Among 11 point defects in crystals that contain nitrogen, I searched for one with a change in volume per atom of 8.6 %, within 0.2 %. The calculations used PET-OMAD-S in UPET, one candidate per run. Earlier calculations give the distance to the site's neighbours of each candidate. Here they are:

```
candidate   crystal structure                                            defect  mean distance to neighbours (Å)
TaNb3N4                  Pmm2                                          16.7% Sb                           2.3795
ScZr2InN4                 R3m                        Ga-doped, cell of 32 atoms                           2.2180
Zr4C3N                   R-3m                         B-doped, cell of 32 atoms                           2.3565
NbN                   WC type                                            25% Mo                           2.1912
ScTiN2                   P3m1                                           16.7% S                           2.5229
ZrTiVN3                  P3m1                                           8.33% C                           2.1047
AlIn5N6                  P3m1                        Si-doped, cell of 36 atoms                           1.7931
Sc3InN4                  P2/c                                          16.7% Ca                           2.3421
Al2Ga3InN6                 Cm                                          11.1% Ge                           1.8969
TaNbN2                    P-6                                           5.56% C                           2.1403
ZrHf2C2N                 P3m1  25% Sn, +2.4% biaxial strain in the (0001) plane                           2.3830
```

Earlier results for point defects in crystals that contain nitrogen show that those with a larger distance to the site's neighbours mostly have a larger change in volume per atom. I used that to choose among the candidates.

Sc3InN4 with 16.7% Ca came first. Its change in volume per atom is 3.5 %. Too low, so I picked ScTiN2 with 16.7% S, whose distance to the site's neighbours is larger at 2.5229 Å. Its result is 8.6 %. So this is the crystal that meets 8.6 %.